## Searching crystals of space group R3m for a target minimum optical phonon frequency

Which of 10 crystals of space group R3m reaches a minimum optical phonon frequency of 31 cm⁻¹, to within 4 cm⁻¹? Candidates are calculated in turn with r2SCAN in the unnamed code. The table below lists the bulk modulus of every candidate, taken from earlier calculations.

```
candidate  bulk modulus (GPa)
ZnGeN2                  166.9
CdTe                     40.2
ZnS                      78.4
Cd2TeSe                  44.9
ZnTe                     49.6
TaSiC2                  210.7
Mg2TeSe                  42.3
WMoC                    316.2
Si3Ge                    90.9
Ga8As4P3N                83.5
```

Earlier results show a trend among crystals of space group R3m: the bulk modulus and the minimum optical phonon frequency mostly rise together, so a higher bulk modulus points to a higher minimum optical phonon frequency. The candidates are chosen accordingly.

1. The first candidate is WMoC, with a minimum optical phonon frequency of 136 cm⁻¹.
2. Since the result exceeds the target, the next choice is Si3Ge, whose bulk modulus of 90.9 GPa is lower. It yields 101 cm⁻¹.
3. A value that is too high calls for a lower bulk modulus, so CdTe, whose bulk modulus is 40.2 GPa, is calculated next, giving 24 cm⁻¹.
4. A linear estimate from the last two results places the target near a bulk modulus of 44.8 GPa. The closest remaining candidate is Cd2TeSe (44.9 GPa), which yields 31 cm⁻¹.

The search therefore ends here, with this crystal as the one sought.